# Search over biaxial strain in the (0001) plane for a target volume per atom in MgCl2 (R-3m)

The aim is to find the biaxial strain in the (0001) plane for which MgCl2 (R-3m) has a volume per atom of 22.68 Å³, with a tolerance of 0.05 Å³. Each run is a calculation with PET-OMat-S+D3(BJ) in UPET 0.3.1. Keep in mind that runs exist for 0, +1, +2 and +3 % only.

The search begins with a run at 0 %. The result is 22.05 Å³.

At this point the result is too low. It is known that stretching a crystal usually gives it more volume. The search therefore continues with +1 %, and the value becomes 22.36 Å³.

A straight line through the two latest points meets the target at roughly +2.0 %, so the next run is at the nearest available setting, +2 %. It yields 22.65 Å³.

That is close enough to the target of 22.68 Å³, and the search ends after three runs.

The runs described so far are summarised below, in the order in which they were made.

| strain (%) | volume per atom (Å³) |
|---|---|
| 0 | 22.05 |
| 1 | 22.36 |
| 2 | 22.65 |